Which of 13 crystals of space group P3m1 has a volume per atom of 20.87 Å³, within 0.80 Å³? The volume per atom is calculated for one candidate at a time with SCAN in GPAW. Known values of mean atomic mass for the candidates are as follows.

\begin{tabular}{lr}
\hline
candidate & mean atomic mass (u) \\
\hline
LiAlO2 & 16.48 \\
AlIn2SbAs2 & 88.04 \\
Ga2SbAs & 84.03 \\
AlGa2AsP2 & 50.55 \\
HgCdTe2 & 142.05 \\
AlInAs2 & 72.91 \\
CuAsS2 & 50.65 \\
ZnCdTe2 & 108.25 \\
InBN2 & 38.41 \\
SiGe15 & 69.85 \\
LaScO3 & 46.37 \\
GaAlAs2 & 61.64 \\
AlGa3SbP3 & 56.35 \\
\hline
\end{tabular}

In earlier results for crystals of space group P3m1, those with a higher mean atomic mass mostly showed a larger volume per atom. Candidates are chosen with this in mind. For AlInAs2, the first candidate, the volume per atom comes out as 25.35 Å³. Too high, so the search turns to a lower mean atomic mass, choosing AlGa2AsP2 (50.55 u), which gives 21.26 Å³. This crystal meets the criterion, and the search concludes after two runs.